Which of the crystals of space group P4/mmm has the wanted density?

The goal is a density of 12.48 g/cm³, within 0.40 g/cm³. The candidates are 14 crystals of space group P4/mmm. We calculate them one after the other with PBE, using VASP. The table below lists the known mean atomic mass of each candidate.

```
candidate,mean atomic mass (u)
NdMo,120.09
TlAgS2,94.09
ZnS,48.72
Lu2Si3P,77.53
CdTe,120.00
TiTa7,164.31
CaOs2,140.18
InAs3,84.90
Zn2Cl,55.40
MgZn3Te4,91.36
ZrO5,28.54
Si5C2,23.49
EuZrF4,53.20
Mg4FeO3,25.13
```

Which candidate comes next? For crystals of space group P4/mmm, earlier results help. A higher mean atomic mass there mostly means a higher density. We start with InAs3. Its density comes out as 6.63 g/cm³. Too low. We move to a higher mean atomic mass and choose TiTa7, whose mean atomic mass is 164.31 u. The result is 15.03 g/cm³. The linear estimate for the mean atomic mass is about 140.20 u. No crystal left matches it exactly. CaOs2 comes closest with 140.18 u and gives 12.68 g/cm³. So this crystal is the one we wanted. We stop.